We search for the biaxial strain in the (0001) plane that sets the volume per atom of CrSe2 (P6_3/mmc) to 17.504 Å³ within 0.050 Å³. Each run uses LDA in CP2K 2026.2. Calculations are available only at -2, -1, 0, +1 and +2 %.

At 0 %, the first calculation yields 17.913 Å³.
The result to date is too high. The next step follows from the fact that stretching a crystal usually gives it more volume. Setting -1 % gives 17.665 Å³.
The last two runs define a straight line. This line meets the target at about -1.6 %. We use -2 %, the nearest available setting, and obtain 17.416 Å³.
The closest result, 17.416 Å³, comes from -2 %. It still lies outside the tolerance. The target of 17.504 Å³ lies between the results of the neighbouring settings -2 % and -1 %. A linear interpolation between them gives about -1.6 %. No setting therefore satisfies the target.